The question is which of 11 crystals that contain gallium has a band gap of 1.4 eV, within 0.1 eV. The band gap is calculated for one candidate at a time with PBE+D4 in VASP. All calculations used structures that had previously been relaxed with PBE+D3(BJ). The candidates are listed below together with their mean atomic mass, which is known in advance.

```
candidate      structure  mean atomic mass (u)
GaIn2Se2S             Cm                  81.6
Al5GaTl6Se9S3       P31m                  93.2
GaTe            P6_3/mmc                  98.7
Ga2TeSe              R3m                  86.5
AlGaTeSe              Pm                  75.8
AlGa3Te2Se2           Cm                  81.2
GaS                 R-3m                  50.9
Ga5In3TeSe7           Cm                  85.8
Ga4TeSe3            P3m1                  80.4
GaSe            P6_3/mmc                  74.3
GaInS2               R3m                  62.2
```

Earlier results show a trend for crystals that contain gallium: those with a higher mean atomic mass mostly have a smaller band gap. Candidates are chosen with this in mind. Beginning with GaTe, the calculation yields a band gap of 0.0 eV. The result lies below the target. Moving to a lower mean atomic mass, the next candidate is GaS (50.9 u), which gives 1.4 eV. The result matches the target of 1.4 eV within the tolerance, so this crystal is the one sought, found after two runs.